## Finding the pressure that sets the band gap of CdPbS2 (P3m1)

At which pressure does the band gap of CdPbS2 (P3m1) reach 1.02 eV, within 0.01 eV? Calculations with PBE in ABINIT answer this. Only the values 0, 1.5, 3 and 4.5 GPa can be sampled in the calculations.

The search begins at 0 GPa, which gives 1.25 eV.
Run one used the outermost setting, and the value came out too high. The remaining settings are all on one side. The search moved to 3 GPa. This run gave 1.10 eV.
The last two runs, joined by a straight line, point to about 4.6 GPa. At 4.5 GPa, the nearest available setting, the result is 1.02 eV.
The result is within the tolerance, so the search stops. In total we made three runs.

The table below lists all runs in the order in which they were made.

| pressure (GPa) | band gap (eV) |
|---|---|
| 0 | 1.25 |
| 3 | 1.10 |
| 4.5 | 1.02 |